The volume per atom of TaNb2CN2 (C2) was to be brought to 11.79 Å³, within 0.03 Å³, by choice of the biaxial strain in the (100) plane. The runs used PET-OMat-S in UPET 0.3.1. The set of settings was fixed in advance at 0, +1.2, +2.4 and +3.6 %, so runs could be made at these values only.

At 0 %, the first run gave 11.24 Å³. Because stretching a crystal usually gives it more volume and the value so far was too low, the setting +2.4 % was tried next. It gave 11.60 Å³. A linear estimate from the last two runs put the target at about +3.7 %. The run was made at +3.6 %, the nearest available, and gave 11.80 Å³. The result fell within the tolerance, and no further runs were needed.